Target: a density of 7.512 g/cm³ for SrHfO3 (Cmcm), within 0.005 g/cm³. The strain along [100] under uniaxial stress is varied, and each run is calculated with MACE-MPA-0 in MACE. The available settings are limited to -1, -0.5, 0, +0.5 and +1 %.

The first run, at 0 %, gives 7.491 g/cm³. The result so far is too low. The search continues on the side indicated by the fact that stretching a crystal usually lowers its density, with −1 % giving 7.537 g/cm³. A straight line through the two latest results meets the target near −0.46 %, so −0.5 % is run next. It gives 7.513 g/cm³. With the target of 7.512 g/cm³ met within tolerance, no further run is needed. The search took three runs.